This search targets a lattice parameter c of 29.6277 Å (within 0.0500 Å) for Sr2MgCu2Bi2O8 (I4/mmm) by varying the pressure. All runs use PBE+D3 in CP2K 2026.2. For this question I was limited to 0, 1.5, 3, 4.5 and 6 GPa.

At 1.5 GPa, the first calculation yields 30.3810 Å. At this point my result was too high. It is known that pressure usually shortens the lattice parameters, so the next setting I chose was 4.5 GPa, and it yielded 29.8582 Å. Following a straight line through the last two runs, the target should lie near 5.8 GPa. The nearest available setting, 6 GPa, gives 29.6432 Å. This is close enough to 29.6277 Å to meet the tolerance, and I stopped there.